The question addressed is which biaxial strain in the (0001) plane gives NaYAsBr (R3m) a mean nearest-neighbour distance of 2.862 Å to within 0.002 Å. The answer comes from a series of LDA calculations in the unnamed code. The available settings are -2, -1, 0, +1 and +2 %, and runs at any other setting are not possible.

At 0 %, the starting point, the result is 2.841 Å. The latest result is too low. The next setting is taken from the side indicated by the fact that stretching a crystal usually moves its atoms apart, so the search proceeds to +1 %, where the value is 2.851 Å. Drawing a straight line through the two most recent results puts the target near +2.1 %, so the next run uses the closest available setting, +2 %, and obtains 2.863 Å. This result lies within the tolerance around the target of 2.862 Å, so the search stops here after three runs.